Which of 8 crystals of two elements has an electronic permittivity of 12.990, within 0.100? To find out, the electronic permittivity is calculated with PBE in VASP 6.6.1, one candidate at a time. From earlier calculations, the minimum direct gap of each candidate is already known:

| candidate | minimum direct gap (eV) |
|---|---|
| SiO2 (fluorite) | 2.0 |
| CuH (wurtzite) | 1.5 |
| KF (rock salt) | 5.9 |
| MgO (wurtzite) | 3.4 |
| CaCl2 (Pnnm) | 5.4 |
| AgBr (rock salt) | 2.4 |
| SrCl2 (fluorite) | 5.5 |
| KI (CsCl type) | 3.6 |

Earlier results for crystals of two elements show that those with a larger minimum direct gap mostly have a lower electronic permittivity. This guides the choice of the next candidate.

First up is AgBr, which gives 5.880. The value falls short, which calls for a smaller minimum direct gap. Next comes CuH, with 1.5 eV, and it yields 12.931. This crystal meets the target, and the search stops here.